A series of PET-MAD-S 1.6 calculations with UPET 0.3.1 was used to identify the biaxial strain in the (010) plane at which the in-plane stress of ZrO2 (Pca2_1) comes to -5.874 GPa, within 1.000 GPa. Calculations are available only at the following settings: -3, -1.5, +1.5 and +3 %.

The search started at -3 % with a result of -12.124 GPa. It is known that more stretching needs more tensile stress. As the value so far was too low, the search moved to +1.5 %, where the result was 4.980 GPa. A straight line through the last two runs reaches the target at about -1.4 %. The nearest available setting, -1.5 %, gives -5.894 GPa. The result is within the tolerance, so no further runs were required.